Finding the share of F replaced by H that gives NaF (rock salt) a chosen transverse speed of sound

At what share of F replaced by H does the transverse speed of sound of NaF (rock salt) reach 3.401 km/s, within 0.010 km/s? We answer this with calculations using PBEsol in Quantum ESPRESSO 7.5. Only the following settings are available for runs: 0, 25, 50, 75 and 100 %.

We begin at 0 % and obtain 3.375 km/s.

An initial calculation at the limit of the range gave a value below the target. Only settings in one direction are therefore left, and 25 % follows with 3.400 km/s.

Since this is within the tolerance, the search is finished after two runs.